### A search by volume per atom among crystals that contain cobalt

This search goes through 14 crystals that contain cobalt to find a volume per atom of 12.90 Å³, within 0.40 Å³. We calculate the volume per atom with PBE in VASP 6.6.1 for one crystal at a time.

The known mean atomic mass of all candidates appears in the following table.

| candidate | structure | mean atomic mass (u) |
|---|---|---|
| V8CoNi3 | Pm-3m | 54 |
| Fe2Co2Ni3 | I4mm | 58 |
| Co2NiIrSi8 | R3m | 49 |
| ScGa5Co | P4/mmm | 65 |
| Zn2Co3C | P4_332 | 53 |
| FeCo | CsCl type | 57 |
| Zr2AlCo12Sn11 | P-6m2 | 85 |
| SrCoSn | Pnma | 88 |
| Co3Ni3WMo | P3m1 | 79 |
| Nb9Co4Si | I4/mcm | 79 |
| Co2NiRh | R-3m | 70 |
| Mg4CoPt4Sn6 | R3m | 110 |
| HoCo2SiB | Cmcm | 64 |
| Tb2Hf2Co4Ge7 | I4/mmm | 95 |

To choose among the candidates, the search uses what earlier results show for crystals that contain cobalt, namely that a higher mean atomic mass mostly comes with a larger volume per atom.

A first calculation for Zn2Co3C yields 10.40 Å³. The result lies below the target. We therefore turn to HoCo2SiB, whose mean atomic mass of 64 u is higher, and obtain 13.38 Å³. The result lies above the target. We therefore turn to Fe2Co2Ni3, whose mean atomic mass of 58 u is lower, and obtain 11.10 Å³. The results collected so far and the rule behind the search point to a mean atomic mass between 58 u and 64 u. The untried candidates do not reach into this window, so the search closes without a find. Of the crystals computed, HoCo2SiB comes closest, with 13.38 Å³.